For ScGaN2 (P4/mmm), the aim was to find the biaxial strain in the (100) plane at which the mean nearest-neighbour distance reaches 2.181 Å, to within 0.001 Å. The calculations were made with PBEsol in VASP 6.6.1. Please keep in mind that the runs are restricted to -0.5, 0, +0.5 and +1 %.

At +0.5 %, the first calculation gave 2.184 Å.

It is known that stretching a crystal usually moves its atoms apart. As the value was too high, the next run used -0.5 %, and the result was 2.179 Å.

The last two runs, joined by a straight line, suggest about -0.10 %. At 0 %, the nearest setting available, the result was 2.181 Å.

With this result the target is met within the tolerance, after three runs.